Our task is to find a crystal. It should have a density of 4.889 g/cm³, within 0.080 g/cm³. The candidates are 11 crystals of space group Cm, and we calculate them one by one with LDA in CP2K. The table below lists the mean atomic mass of every candidate. These values are already known.

\begin{tabular}{lr}
\hline
candidate & mean atomic mass (u) \\
\hline
SiGe2C & 46.34 \\
AlIn3As2P2 & 72.90 \\
AlGa2In2As3P2 & 68.28 \\
Ga2Se3S2 & 62.93 \\
Mg2Cd3O5 & 46.58 \\
Cd2Si2Sb3I3 & 102.70 \\
Zr2Se3S & 75.24 \\
Ge2Bi2Te3SeS & 117.45 \\
BiSbTe3 & 142.71 \\
InSb3Te5Se & 119.71 \\
ScInTe3 & 108.52 \\
\hline
\end{tabular}

We can use earlier results for crystals of space group Cm. In these, a higher mean atomic mass usually comes with a higher density. So the mean atomic mass helps us choose.

1. Our first choice is ScInTe3. For it we obtain 6.134 g/cm³.
2. The value lies above the target. The next candidate should have a lower mean atomic mass. AlGa2In2As3P2 has 68.28 u, and it gives 4.887 g/cm³.

This crystal fits. The search is over.